Screening crystals that contain tantalum for a given mean nearest-neighbour distance

The aim is to find which of 15 crystals that contain tantalum has a mean nearest-neighbour distance of 1.98 Å, within 0.02 Å. The mean nearest-neighbour distance is calculated for one candidate at a time with r2SCAN in VASP.

The mean atomic mass of each candidate is already known and is listed below.

```json
[
  {"candidate": "Ti2Ta5SiC6 (R3m)", "mean atomic mass (u)": 79},
  {"candidate": "TaAlW5Mo (R3m)", "mean atomic mass (u)": 153},
  {"candidate": "Hf2TaN (Cmmm)", "mean atomic mass (u)": 138},
  {"candidate": "TaPt (P4/mmm)", "mean atomic mass (u)": 188},
  {"candidate": "TaAl5Pt2 (I4/mmm)", "mean atomic mass (u)": 88},
  {"candidate": "RbScTa2O6 (I-42m)", "mean atomic mass (u)": 59},
  {"candidate": "TaRh3 (Cu3Au type)", "mean atomic mass (u)": 122},
  {"candidate": "HfTiTa2Si8 (Cm)", "mean atomic mass (u)": 68},
  {"candidate": "Ta2Nb2WMoC3N3 (Cm)", "mean atomic mass (u)": 75},
  {"candidate": "Ta5Ge3 (I4/mcm)", "mean atomic mass (u)": 140},
  {"candidate": "TaSiSnC (Pmm2)", "mean atomic mass (u)": 85},
  {"candidate": "Ta3WSi2 (C2)", "mean atomic mass (u)": 130},
  {"candidate": "Ta2CuO6 (P4_2/mnm)", "mean atomic mass (u)": 58},
  {"candidate": "Ta2Nb3N5 (R-3m)", "mean atomic mass (u)": 71},
  {"candidate": "TaCoIrRu (Pmmm)", "mean atomic mass (u)": 133}
]
```

The choice was guided by earlier results for crystals that contain tantalum, in which a higher mean atomic mass mostly comes with a larger mean nearest-neighbour distance.

1. The first candidate is TaSiSnC, with a mean nearest-neighbour distance of 2.13 Å.
2. Since the value is too high, the next candidate should have a lower mean atomic mass. RbScTa2O6 (59 u) is chosen and gives 2.12 Å.
3. The result is too high, so a crystal with a lower mean atomic mass is chosen next: Ta2CuO6, with 58 u. It gives 1.99 Å.

This is the crystal being searched for, and the search ends after three runs.